Using PET-MAD-S 1.6 in UPET, candidates from 11 crystals that contain tin are calculated one after the other until one has a shear modulus within 1.0 GPa of 71.7 GPa. Earlier calculations already give the volume per atom of every candidate, listed below.

```
candidate	structure	volume per atom (Å³)
ZnSnSe2	R-3m	22.7
ZnSn2Te3	P-3m1	29.1
Al2WSnO8	Cm	11.8
AuPdSn8	C222	24.9
Sn5C3	Pmm2	19.6
TiSn3TeS7	R3m	24.1
InAgAuSn	P3m1	22.9
ZnCu2SnSe2S2	P-4	21.5
Zn3Sn2PbAs5P	I2_12_12_1	25.3
Ge4Sn4Te7Se	Cm	30.4
Ga2Ag9Sn	P-3m1	17.7
```

Earlier results for crystals that contain tin show that those with a larger volume per atom mostly have a lower shear modulus. This guides the choice among the candidates.

First candidate: ZnSn2Te3, with a shear modulus of 15.7 GPa. Too low. Next is Al2WSnO8, which has a smaller volume per atom (11.8 Å³), giving 71.4 GPa. Close enough to 71.7 GPa. This crystal is the one, found after two runs.